### The pressure at which GaCuO2 (R-3m) reaches a set heat capacity at 300 K

Runs with PBEsol in VASP are used to find the pressure at which GaCuO2 (R-3m) reaches a heat capacity at 300 K of 18.8 J/(K·mol of atoms). A deviation of up to 0.1 J/(K·mol of atoms) is accepted. Calculations are available only at 0, 5, 10, 15 and 20 GPa.

The first run is at 0 GPa. It gives 19.5 J/(K·mol of atoms). A value that is too high came from the first run. That run used a setting at the end of the range. The remaining candidates all lie on one side. 5 GPa comes next. The result is 19.2 J/(K·mol of atoms). By a straight line through the last two results, the target lies at about 11.7 GPa. Of the available settings, 10 GPa is nearest. It yields 18.9 J/(K·mol of atoms). The result matches the target of 18.8 J/(K·mol of atoms) within the tolerance. No further run is needed.